Calculations with PBE in GPAW 26.7.0 are used to find the share of W replaced by Fe for which W (bcc) attains a volume per atom of 12.503 Å³, to within 0.200 Å³. The settings considered here are restricted to 0, 25, 50, 75 and 100 %.

An initial run is made at 0 % and results in 16.117 Å³.

The first calculation used the setting at one end of the range and gave a value above the target. The search was accordingly restricted to the remaining side, where 50 % yielded 13.715 Å³.

A straight line through the last two runs reaches the target at about 75 %. The nearest available setting, 75 %, gives 12.571 Å³.

This lies within the tolerance, and the search was concluded after three runs.